### Searching among crystals that contain aluminium for a particular maximum zone-centre phonon frequency without LO shift

The task: find among 10 crystals that contain aluminium one whose maximum zone-centre phonon frequency without LO shift is 524.85 cm⁻¹, within 20.00 cm⁻¹. I worked through the candidates one at a time with SevenNet-0 in SevenNet 0.13.0.

For each candidate, the volume per atom is known from earlier calculations. Here are the values.

| candidate | structure | volume per atom (Å³) |
|---|---|---|
| AlInO3 | Cc | 15.5 |
| AlBiAsP | Pmm2 | 27.4 |
| YAlO3 | I4/mcm | 10.3 |
| Al2CoRh | P4/mmm | 12.7 |
| Al6CuPt2 | I4/mmm | 17.0 |
| AlIn3Tl2Sb6 | C222 | 36.4 |
| YAl3Te4 | I422 | 27.7 |
| Al8Co | I4/mmm | 15.4 |
| Al4SbPN2 | P3m1 | 15.9 |
| VAlO4 | P-42_1m | 9.9 |

To pick the next candidate, I leaned on a pattern seen in earlier results for crystals that contain aluminium: where the volume per atom is larger, the maximum zone-centre phonon frequency without LO shift is mostly lower.

I started with Al8Co, which gives 288.56 cm⁻¹. Since the value is too low, I chose VAlO4, with a volume per atom of 9.9 Å³, which is smaller. The result is 894.65 cm⁻¹. Fitting a straight line to the last two results suggests a volume per atom of about 13.3 Å³. The nearest remaining candidate, Al2CoRh with 12.7 Å³, gives 350.67 cm⁻¹. A linear estimate points to a volume per atom of roughly 11.8 Å³. Among the remaining crystals, YAlO3 is closest at 10.3 Å³, and its result is 766.44 cm⁻¹. After four runs, the search ends without a match. Going by the results so far and the rule I used to steer the search, the crystal I was after should have a volume per atom between 10.3 Å³ and 12.7 Å³. Yet none of the candidates I had not tried falls in that range. The closest I came was Al2CoRh, at 350.67 cm⁻¹.